## Adjusting the biaxial strain in the (110) plane to reach a target density in RuSn2 (I4/mcm)

I looked for the biaxial strain in the (110) plane at which RuSn2 (I4/mcm) has a density of 9.09 g/cm³, allowing 0.02 g/cm³ either way, using BEEF-vdW in VASP 6.6.1. Only the settings -2, -1, 0, +1 and +2 % can be run, and no values in between.

The starting point was +2 %, where the result was 8.99 g/cm³. With the result too low, I relied on the fact that stretching a crystal usually lowers its density. That points towards 0 %, which gave 9.22 g/cm³. A linear estimate based on the last two runs gives about +1.1 %, so I took the nearest available setting, +1 %. It gave 9.10 g/cm³. As this is within the tolerance, no further runs were needed. The search took three runs in total.